**Which of the crystals of space group R3m has the wanted mean nearest-neighbour distance?**

The task is to find, among 8 crystals of space group R3m, a crystal whose mean nearest-neighbour distance is 2.21 Å to within 0.02 Å. I run SevenNet-0 calculations in SevenNet for one candidate after another.

As a guide, here is the known mean atomic mass of each candidate.

| candidate | mean atomic mass (u) |
|---|---|
| K2TaNbO6 | 44.80 |
| CuSbS2 | 62.36 |
| CuSbSO | 58.34 |
| YZnGaO4 | 41.14 |
| In4Sb3As | 112.44 |
| GaIn3Sb2P2 | 89.96 |
| AlRu8W3 | 115.59 |
| ZnAlInO4 | 38.74 |

Earlier results on crystals of space group R3m link a higher mean atomic mass to a larger mean nearest-neighbour distance in most cases, and I rely on that when picking candidates.

I start with GaIn3Sb2P2, whose mean nearest-neighbour distance comes out as 2.60 Å.

Since the value is too high, I choose a crystal with a lower mean atomic mass, namely K2TaNbO6 at 44.80 u. Its result is 2.11 Å.

A straight line through the last two results puts the target at a mean atomic mass of about 54.02 u. Of the crystals left, CuSbSO comes nearest, with 58.34 u, and it gives 2.24 Å.

My three runs did not turn up the crystal I was after. Judging by the results and by the rule that steered the search, its mean atomic mass ought to lie between 44.80 u and 58.34 u. I have no untried candidate there, so I stop. The best I found was CuSbSO, at 2.24 Å.